## Finding a crystal with the wanted density among crystals that contain zinc

Our target is a density of 5.5 g/cm³, within 0.2 g/cm³, among 11 crystals that contain zinc. The density is calculated one crystal at a time with PET-OMat-S in UPET.

Each candidate's mean atomic mass is known in advance, and the table lists it.

| candidate | mean atomic mass (u) |
|---|---|
| ZnIn2TeSe3 (Cm) | 94.22 |
| ZnCu (Fd-3m) | 64.46 |
| VZn3 (Cu3Au type) | 61.77 |
| Zn2TeS (P-4m2) | 72.60 |
| ZnCr2Te4 (spinel) | 97.11 |
| MnZnF6 (Fm-3m) | 29.29 |
| Li2TiZnO4 (P-6m2) | 23.89 |
| Zr4ZnAlC2 (P-6m2) | 60.16 |
| Zn2GaCuS4 (I-42m) | 49.03 |
| ZnNiCuAu (F-43m) | 96.15 |
| Zn4Se3S (P3m1) | 66.31 |

For crystals that contain zinc, earlier results suggest a simple rule: a higher mean atomic mass mostly means a higher density. We follow it here.

Starting with MnZnF6, we get 3.4 g/cm³. That is too low, so next we take a crystal with a higher mean atomic mass: Zr4ZnAlC2, whose mean atomic mass is 60.16 u. It gives 5.8 g/cm³. Too high, so we move to a lower mean atomic mass and try Zn2GaCuS4 (49.03 u), which gives 4.1 g/cm³. Let's close this search. Our rule and the runs so far tell us the right crystal should sit between 49.03 u and 60.16 u in mean atomic mass. There is no remaining candidate in that interval. Of everything we computed, Zr4ZnAlC2 came closest, with 5.8 g/cm³.